The question in this section is which of 10 crystals that contain arsenic has a band gap of 2.5 eV, to within 0.1 eV. The band gap was calculated one candidate at a time with PBE0@PBE in GPAW. Before these calculations, the structures were relaxed using a different method, PBE+D3(BJ).

The table below gives the mean atomic mass of every candidate, which was known beforehand.

```
candidate  structure  mean atomic mass (u)
Al2AsPO8        P222                 23.99
Sb7AsS12          Pm                 65.60
Sb2AsPO8          Pm                 39.78
SrPbAsBr        Pmm2                112.41
As2Se3          C2/m                 77.35
SbAsS3        Pmn2_1                 58.57
Mg4AsI5       I4/mmm                 80.66
LiAsNF           R3m                 28.72
SbAs7S12          Pm                 51.55
Al2BAsN4          Cm                 24.47
```

In earlier results for crystals that contain arsenic, the mean atomic mass and the band gap mostly move in opposite directions, with a higher mean atomic mass going with a smaller band gap, and this guided the choice.

The first candidate is Al2AsPO8, and its band gap comes out as 6.1 eV. Since the result is too high, I moved to Mg4AsI5, whose mean atomic mass is higher at 80.66 u, and this gives 2.5 eV. The result is within the tolerance of the target, which means this is the crystal being looked for. The search took two runs.